Sought is the biaxial strain in its plane at which Zr2SeS3 (single layer) has an ionisation energy of 6.704 eV (within 0.001 eV). Calculations with PBEsol in Quantum ESPRESSO 7.5 are used for this. Only the settings -0.8, 0, +0.8 and +1.6 % can be used for the runs.

A starting run at 0 % yields 6.659 eV. This lies below the target. To see which way to go, a second run is made at -0.8 %, which gives 6.582 eV. A straight line through the last two runs reaches the target at about +0.47 %. The nearest available setting, +0.8 %, gives 6.701 eV. The search is continued in the same direction, to +1.6 %. This gives 6.704 eV. The target of 6.704 eV is reached within the tolerance. No further settings were tried.